**Finding the strain along [100] under uniaxial stress that gives Cu3AuSn4 (P2/m) a chosen volume per atom**

At which strain along [100] under uniaxial stress does the volume per atom of Cu3AuSn4 (P2/m) reach 19.89 Å³, to within 0.02 Å³? We answer this with vdW-DF-cx calculations in SIESTA. The set of possible settings is limited to -1.5, 0, +1.5 and +3 %.

We start at 0 % and obtain 20.02 Å³. So far the result is too high, and stretching a crystal usually gives it more volume. That points to −1.5 % as the next setting. It gives 19.89 Å³. That is within the tolerance, which ends the search after two runs.